# LiZnAs (half-Heusler): the share of Zn replaced by Cd required for a specified transverse speed of sound

The aim was to find the share of Zn replaced by Cd at which the transverse speed of sound of LiZnAs (half-Heusler) reached 2.62 km/s within 0.03 km/s. This was determined from PET-OMAD-S calculations in UPET 0.3.1. The grid of settings comprised 0, 25, 50, 75 and 100 % only.

At 100 %, the initial calculation yielded 2.30 km/s. The starting run was made at the end of the available range, and its value was too low. Only settings on one side were left, and 75 % was tried next. It gave 2.51 km/s. The last step had moved in the right direction but not far enough, so the next run was made further on, at 50 %. It gave 2.62 km/s. The result met the target of 2.62 km/s within the tolerance, so no further runs were made.